The following runs, performed with PBEsol in VASP, seek the biaxial strain in the (001) plane that brings the mean nearest-neighbour distance of GaIn3N4 (P-43m) to 2.049 Å, with a tolerance of 0.001 Å. Calculations are available only at the following settings: -0.75, 0, +0.75 and +1.5 %.

The search begins at 0 %, where the result is 2.042 Å.

So far the result is too low. It is known that stretching a crystal usually moves its atoms apart. The search therefore moves to +0.75 %, which yields 2.045 Å.

From the last two runs, a linear estimate puts the target at about +1.75 %. Of the settings available, +1.5 % lies closest, and there the result is 2.049 Å.

The result is within the tolerance, so no further run is needed. In total, three runs were made.